# Tuning the volume per atom of LiI (rock salt) by pressure

The question here concerns LiI (rock salt): for what pressure is its volume per atom equal to 25.8 Å³, within 0.2 Å³? I address it with PET-OMAD-S, as implemented in UPET. The available data are limited to the settings 0, 1.5, 3 and 6 GPa.

I started the search at 3 GPa, where the value comes out as 23.1 Å³.

The value so far is too low. Since pressure lowers the volume per atom, I move to 0 GPa, which gives 25.7 Å³.

That is close enough to 25.8 Å³, and the search is complete.